This search finds the biaxial strain in the (001) plane that gives Ba8Sb4H2O (I4/mmm) a volume per atom of 33.483 Å³, within 0.100 Å³. Each run is a PBEsol calculation in VASP. Only the settings -2.4, -1.2, 0, +1.2 and +2.4 % can be computed.

The search starts at +2.4 %, which gives 34.714 Å³. The current value is too high, and stretching a crystal usually gives it more volume. This points to 0 % as the next setting. It gives 33.477 Å³. The value falls within the tolerance, and no further runs are needed. Between the runs, interpolation gives about +0.01 % for a value of exactly 33.483 Å³.